# Search over biaxial strain in the (100) plane for a wanted density of Al4CuRu (Cmmm)

Sought: the biaxial strain in the (100) plane at which Al4CuRu (Cmmm) has a density of 5.473 g/cm³, within 0.009 g/cm³. Calculations with LDA in VASP 6.6.1. The available settings are limited to -1, 0, +1 and +2 %.

At −1 % the value is 5.601 g/cm³. Current value: too high. Because stretching a crystal usually lowers its density, the search moves to 0 % and obtains 5.540 g/cm³.

The last two runs, joined by a straight line, put the target near +1.1 %. At +1 %, the closest setting available: 5.479 g/cm³. The search is complete after three runs, as this result lies within tolerance.